The goal is a lattice parameter a of 3.36 Å for NaBrF (I4/mmm), within 0.01 Å. We look for the pressure that gives it. The runs use LDA in Quantum ESPRESSO. Nothing between the listed points is computed. The available settings are 0, 1.5, 3 and 4.5 GPa.

The search begins at 0 GPa, which gives 3.41 Å.

The value came out too high. What we know is that pressure usually shortens the lattice parameters. So 3 GPa is the sensible next step. It gives 3.32 Å.

Use the last two points for a linear estimate. That gives about 1.7 GPa. The available setting nearest to it is 1.5 GPa, with 3.36 Å.

This meets the target 3.36 Å within the tolerance. No more runs are needed.